Here is our question. At which biaxial strain in the (001) plane does the mean nearest-neighbour distance of Ca2Mg2OF6 (Pmmn) reach 2.119 Å, within 0.001 Å? We answer it with MACE-MPA-0 calculations in MACE 0.3.16. Only the following settings can be chosen for a run: -2, -1, 0, +1 and +2 %.

First we try +1 %. We obtain 2.115 Å. The current value is too low. Here the physics helps, since stretching a crystal usually moves its atoms apart. The next setting is therefore +2 %. It gives 2.120 Å. This result is within the tolerance. No more runs are needed. Interpolating between our results gives a more precise estimate. The value 2.119 Å would be reached at roughly +1.80 %.